Which of 13 crystals that contain sulfur has an effective electron mass of 0.347 mₑ, within 0.010 mₑ? To find out, the effective electron mass is calculated with r2SCAN+D4 in the unnamed code, one candidate at a time. Previous calculations supply the starting point here, namely the band gap of each candidate:

```
candidate,structure,band gap (eV)
Mg2GaAgS4,I-42m,2.669
Al2Se2S,Imm2,2.686
H4CSN2,P2_1/c,4.694
Zn2AlAgS2O2,Fmm2,0.631
In4Se3S,Pm,0.954
InS,C2/m,1.607
Mg3Zn2CdSe3S3,P31m,2.414
AlAgSiS4,I-4,3.354
CsS2O6,R-3m,1.245
K3SI,R3,2.243
Zn4Cd4TeSe3S4,Pm,0.953
Zn2GaAgS4,I-42m,2.086
Be2GaCuS4,I-42m,2.486
```

The choice is guided by a trend seen in earlier results for crystals that contain sulfur: those with a larger band gap mostly have a larger effective electron mass as well.

The first candidate is CsS2O6, and its effective electron mass comes out at 0.275 mₑ. Being too low, the result points towards a larger band gap, so InS is tried next. Its band gap is 1.607 eV, and it yields 0.347 mₑ. This is within the tolerance of the target value, so this crystal is the answer.